The aim of this part was to find the biaxial strain in its plane at which the band gap of NaBiCl4 (single layer) reached 3.68 eV, within 0.01 eV. To answer this, calculations were run with HSE06@PBE in GPAW. For the geometry, structures that had previously been relaxed with PBEsol were used. Runs were possible only at the settings 0, +1, +2 and +4 %, so the calculations were limited to these values.

The first run, at +1 %, gave 3.72 eV. The value was above the target. Since one run could not show the direction, a second run was made at +4 %, which gave 3.57 eV. A linear estimate based on the last two runs gave about +1.8 %. The run at the nearest available setting, +2 %, gave 3.67 eV. Since this lay within the tolerance, no further runs were needed, and three runs had been made in total.

The table below gives every run that was made, in the order in which it was done.

```
strain (%)  band gap (eV)
1                    3.72
4                    3.57
2                    3.67
```